For CdZnS2 (P-4m2), the aim is a density of 4.790 g/cm³, within 0.010 g/cm³, by adjusting the pressure. Each run is calculated with PET-OMAD-S in UPET. Runs could be performed at 0, 1.5, 3 and 4.5 GPa and at no other settings.

The search starts at 1.5 GPa, which gives 4.697 g/cm³.

The result is too low, and because pressure raises the density, the search moves to 3 GPa, where the value is 4.790 g/cm³.

With this value inside the tolerance, no further runs are needed.